Target: a mean nearest-neighbour distance of 2.531 Å, within 0.030 Å. Candidates: 13 crystals of space group R-3m. Method: MACE-MPA-0 in MACE, one candidate per run.

The candidates and their known mean atomic masses:

| candidate | mean atomic mass (u) |
|---|---|
| RbLi6BiO6 | 30.9 |
| MnCoNi6 | 58.3 |
| Li4AlCu2Ag | 36.2 |
| AgSnBi | 145.2 |
| Ga2Fe3Mo3 | 74.4 |
| Mg2ZnCdSe4 | 67.8 |
| SrMgS2 | 44.0 |
| La4Zr3HfO14 | 56.0 |
| Y2In3N5 | 59.2 |
| RbPt2S3 | 95.3 |
| Zr3HfSe8 | 90.3 |
| Si3Sn | 50.7 |
| Al2CoB6 | 19.8 |

Within crystals of space group R-3m, earlier results indicate that the mean nearest-neighbour distance is mostly larger where the mean atomic mass is higher. This guides which candidate comes next. The first run, on Al2CoB6, yields 1.893 Å. Below the target. Next is Zr3HfSe8, whose mean atomic mass is higher at 90.3 u, giving 2.718 Å. A straight line through the last two results puts the target at a mean atomic mass of about 74.3 u. Of the remaining candidates, Ga2Fe3Mo3 comes nearest, at 74.4 u, and gives 2.535 Å. That matches the target of 2.531 Å, so this is the crystal sought. The search ends after three runs.